The question is which pressure brings the lattice parameter c of ZnCu2PbSe4 (I-4) to 11.2996 Å, within 0.0200 Å. Runs with r2SCAN in the unnamed plane-wave code are used to find it. The search is restricted to 0, 2, 4 and 6 GPa, since runs are possible at these settings alone.

The initial setting is 0 GPa. It gives 11.5425 Å. It is known that pressure usually shortens the lattice parameters. With the current value too high, this fixes the side on which the next setting lies. The run at 4 GPa gave 11.3133 Å. The result meets the target of 11.2996 Å within the tolerance. No further run is needed, and the search ends after two runs.